This search uses PET-OMat-S in UPET 0.3.1 to find out at which biaxial strain in the (0001) plane the density of Ga3SbAsP (P3m1) comes to 4.936 g/cm³, within 0.010 g/cm³. The available settings are limited to -1.5, -0.75, 0, +0.75 and +1.5 %.

The first run, at 0 %, gives 4.872 g/cm³. So far the result is too low, and stretching a crystal usually lowers its density. That points to -1.5 %, and the run there gives 4.987 g/cm³. A straight line through the last two runs reaches the target at about -0.83 %. The nearest available setting is -0.75 %, which gives 4.929 g/cm³. This is close enough to 4.936 g/cm³, and the search ends.